This search goes through 11 films that contain tellurium to find one with an electron affinity of 4.650 eV within 0.030 eV. The calculations use LDA in CP2K 2026.2, one crystal at a time. Before these calculations, all structures were relaxed with PBE. The table below gives the band gap of the candidates, as obtained in earlier calculations.

| candidate | crystal structure | film | band gap (eV) |
|---|---|---|---|
| Cd5Te3Se2(010) | Cm | 9.1 Å | 1.28 |
| Ge5Te3SeS(010) | Cm | 8.2 Å | 0.87 |
| Cd2SnTe3(100) | I4/mmm | 4.4 Å | 0.96 |
| Cd3TeSeS(010) | Cm | 8.8 Å | 1.35 |
| MgHg2Te2Se(100) | I-4m2 | 4.6 Å | 1.28 |
| Zn3Cd2TeSe4(100) | Imm2 | 6.3 Å | 1.41 |
| MgTe(10-10) | wurtzite | 8.0 Å | 2.32 |
| CdSn2Te2Se(010) | P2_1/m | 6.6 Å | 0.45 |
| MgZnTe2(110) | Pmc2_1 | 7.8 Å | 2.02 |
| P2Te3(010) | Pnma | 5.8 Å | 0.31 |
| Sc2GeTe3Se(100) | Imm2 | 5.8 Å | 0.86 |

Since earlier results for films that contain tellurium show that a larger band gap mostly goes with a smaller electron affinity, the band gap serves as a guide in this search.

The search begins with MgTe(10-10). Its calculated electron affinity is 3.860 eV. That is below the target, so we choose Sc2GeTe3Se(100), whose band gap of 0.86 eV is smaller. It gives 4.392 eV. This is too low, so a crystal with a smaller band gap is next: P2Te3(010), whose band gap is 0.31 eV. It gives 4.655 eV. This crystal therefore meets the requirement, which completes the search.